Here 8 crystals that contain gallium are screened for a band gap of 4.51 eV, within 0.10 eV. The band gap of each candidate is computed separately with LDA in ABINIT. The structures were not relaxed at the level used here. They were relaxed beforehand with PBEsol.

Each candidate's mean atomic mass is already available. The values are given below.

| candidate | structure | mean atomic mass (u) |
|---|---|---|
| GaIn2AsP2 | I-4m2 | 72.7 |
| GaAlN2 | P4/mmm | 31.2 |
| GaAlN2 | P-4m2 | 31.2 |
| GaInO3 | R32 | 46.5 |
| GaPO4 | P3_121 | 27.4 |
| Ga2BSbAs2 | I-4m2 | 70.3 |
| Ga6PN5 | Cm | 43.3 |
| GaAlN2 | R3m | 31.2 |

Among crystals that contain gallium, a higher mean atomic mass mostly goes with a smaller band gap, as earlier results show. The search uses this to choose the next candidate. The search starts with GaAlN2 (R3m), which gives 2.76 eV. Being below the target, this calls for a candidate with a lower mean atomic mass. GaPO4, at 27.4 u, gives 4.52 eV. This value is within the tolerance. The search thus ends after two runs with this crystal.